I wanted to find the thickness of a hydrogen-capped film with (11-20) faces at which the electron affinity of SiGe (wurtzite) reaches 3.11 eV, within 0.02 eV, using PBE calculations in GPAW 26.7.0. I can only run calculations at the following settings: 5.9, 7.9, 9.9 and 11.9 Å.

The first run, at 9.9 Å, gave 3.28 eV. The value is above the target. To find the direction, I tried 5.9 Å, which gave 2.93 eV. Since 5.9 Å and 9.9 Å bracket the target, I tried 7.9 Å, between them, and got 3.11 eV. The result lies within the tolerance of the target, so no further runs are needed.